Which of 13 crystals that contain iridium has a maximum atomic spin moment of 2.8 μB, within 0.2 μB? The maximum atomic spin moment is calculated with PBE+U in VASP 6.6.1, one candidate at a time. We begin from earlier calculations, which give the following volume per atom for the candidates.

```
candidate             volume per atom (Å³)
Gd2Ir12Sb7 (P-6)                     19.01
GdIn2Ir4Si4 (I-42m)                  18.25
Li3Mn2IrO6 (C2/m)                     9.80
NiIr3O6 (Cmmm)                       11.51
Sr3MnIrO7 (I4mm)                     13.26
EuGa3Ir2 (Cmcm)                      19.07
Gd2Ir2S2O5 (I4/mmm)                  16.23
La2Eu3Al2Ir3 (I2_13)                 25.28
Gd3NiIr (C2/m)                       23.94
Ca3CoIrO6 (C2/c)                     12.39
GdIr4Ge12 (Im-3)                     19.28
CoIr3O6 (Cmmm)                       11.52
Mg2Co2Ir2O9 (P-3c1)                  10.56
```

Among crystals that contain iridium, a larger volume per atom mostly goes with a larger maximum atomic spin moment, according to earlier results. We use this to choose the next candidate.

1. The search starts with NiIr3O6, which gives 1.8 μB.
2. To bring the value up, we pick a crystal whose volume per atom is larger: Sr3MnIrO7, at 13.26 Å³. The result is 3.5 μB.
3. A straight line through the last two results puts the target at a volume per atom of about 12.54 Å³. Among the remaining candidates, Ca3CoIrO6 comes nearest, with 12.39 Å³, and gives 2.6 μB.

So Ca3CoIrO6 is the crystal we were looking for. Its value of 2.6 μB meets the target after three runs.